We look among 11 crystals that contain selenium for one whose maximum zone-centre phonon frequency without LO shift equals 179 cm⁻¹ to within 10 cm⁻¹. Each candidate in turn receives a PBEsol calculation in the unnamed plane-wave code.

The starting point is the mean nearest-neighbour distance of each candidate, which earlier calculations supply as follows.

| candidate | structure | mean nearest-neighbour distance (Å) |
|---|---|---|
| Mg2AlAgSe4 | I-42m | 2.468 |
| CdCu2SiSe2S2 | Fmm2 | 2.271 |
| In2CuSbSe2 | I-4m2 | 2.565 |
| Ge3TeSe2 | C2/c | 2.792 |
| Cd5Se2S3 | R3m | 2.543 |
| Zn5Se4S | R3m | 2.400 |
| Cd4Hg2Te3Se3 | P3m1 | 2.694 |
| Ni3SeO6 | R3 | 1.909 |
| ZnCdHgSe3 | Imm2 | 2.548 |
| AlCd2AgSe4 | I-42m | 2.488 |
| Zn4Hg2Te3Se3 | P3m1 | 2.537 |

The choice of the next candidate follows a trend seen in earlier results for crystals that contain selenium: a larger mean nearest-neighbour distance mostly comes with a lower maximum zone-centre phonon frequency without LO shift.

The first candidate is Zn5Se4S, and its maximum zone-centre phonon frequency without LO shift comes out as 315 cm⁻¹. The value lies above the target. We therefore choose Cd4Hg2Te3Se3, with a larger mean nearest-neighbour distance of 2.694 Å, and obtain 188 cm⁻¹. Here the result agrees with the target of 179 cm⁻¹, which identifies this crystal as the one sought.